The aim is to find the strain along [0001] under uniaxial stress at which the minimum direct gap of Mg2ZnO3 (P-3m1) reaches 2.882 eV, within 0.010 eV. This is determined by calculations with PBEsol in FLEUR. The geometries were taken from an earlier relaxation with PBE. The runs are restricted to the settings 0, +1, +2 and +3 %.

At 0 %, the first calculation yielded 2.927 eV.

A value that was too high was obtained with the first run, which used an extreme setting. Settings on one side only are left to be tried. +1 % was run next and yielded 2.856 eV. It was found that 2.882 eV falls between the results for 0 % and +1 %, which are neighbouring settings, while neither result is within the tolerance. The search was therefore ended without a match. +1 % is the closest, at 2.856 eV. A linear estimate places the target at about +0.6 %.